Our task is to find a crystal. It should have a minimum direct gap of 0.973 eV, within 0.200 eV. The candidates are 11 crystals of space group P3_121, and we calculate them one by one with HSE06@PBE in GPAW. The crystal structures were relaxed before these calculations. This was done with another method, PBEsol. Here are the candidates with their mean atomic mass. These values are known in advance.

| candidate | mean atomic mass (u) |
|---|---|
| AlAsO4 | 27.7 |
| CaLi2SiO4 | 18.3 |
| In2O3 | 55.5 |
| AlBiO4 | 50.0 |
| AlSbO4 | 35.5 |
| Al2O3 | 20.4 |
| CdTe | 120.0 |
| SrLi2SiO4 | 24.2 |
| AlNO4 | 17.5 |
| AlPO4 | 20.3 |
| SiSe2 | 62.0 |

Earlier work on crystals of space group P3_121 gives us a hint. If the mean atomic mass is higher, the minimum direct gap is mostly smaller. We follow this hint when choosing.

The first candidate is AlPO4. Its minimum direct gap comes out as 7.702 eV. The value lies above the target. The next candidate should have a higher mean atomic mass. CdTe has 120.0 u, and it gives 0.894 eV. Here we have found the crystal we were looking for. No more candidates need checking.